## Tuning the uniaxial stress of ZrTiSi4 (Amm2) by strain along [010] under uniaxial stress

This search aimed to find the strain along [010] under uniaxial stress that brings the uniaxial stress of ZrTiSi4 (Amm2) to 1.445 GPa, within 0.200 GPa. All runs used PBE in VASP 6.6.1. Runs were only possible at -1, -0.5, +0.5 and +1 %.

A first run was made at -1 % and gave -2.015 GPa. Because more stretching needs more tensile stress and the last result was too low, the next setting followed directly: +0.5 %. Its run gave 0.987 GPa. The last step went the right way but not far enough, so the next run was at +1 %, further on. It gave 1.959 GPa. Results for +0.5 % and +1 %, two neighbouring settings, enclosed the target of 1.445 GPa. Both lay outside the tolerance, so the search stopped without a match. Of the two, +0.5 % was closer with 0.987 GPa, and a linear estimate put the target at about +0.74 %.